**Li (bcc) and the pressure needed for a target Drude plasma energy**

We look for the pressure that brings the Drude plasma energy of Li (bcc) to 7.012 eV, within 0.020 eV, using PBE calculations in SIESTA. We can compute the crystal only at 0, 1, 2 and 4 GPa.

A first calculation at 0 GPa yields 6.798 eV. No setting lies past the first one, and that first run gives a value that is too low. The search therefore turns to the remaining side and tries 2 GPa, which produces 7.058 eV.

With 0 GPa and 2 GPa on either side of the target, we choose 1 GPa between them and obtain 6.938 eV. Neither 1 GPa nor 2 GPa hits the target within the tolerance, although these neighbouring settings bracket 7.012 eV. The closest result belongs to 2 GPa, at 7.058 eV. Drawing a straight line between the two gives an estimate of about 1.6 GPa for where the target lies.